# The volume per atom of Si3Ge (Pmn2_1) as a function of biaxial strain in the (001) plane

We searched for the biaxial strain in the (001) plane that brings the volume per atom of Si3Ge (Pmn2_1) to 20.49 Å³ within 0.03 Å³, calculating each setting with Tersoff in LAMMPS. The available runs are restricted to -1.5, -0.75, 0, +0.75 and +1.5 %, and intermediate settings were not computed.

Starting at 0 %, we obtain 20.64 Å³. So far the result is too high. Because stretching a crystal usually gives it more volume, the search continued with -1.5 % and obtained 20.31 Å³. A straight line through the last two runs reaches the target at about -0.68 %. The nearest available setting is -0.75 %, which gives 20.47 Å³. The result falls within the tolerance, so no further runs are needed. In total the search took three runs.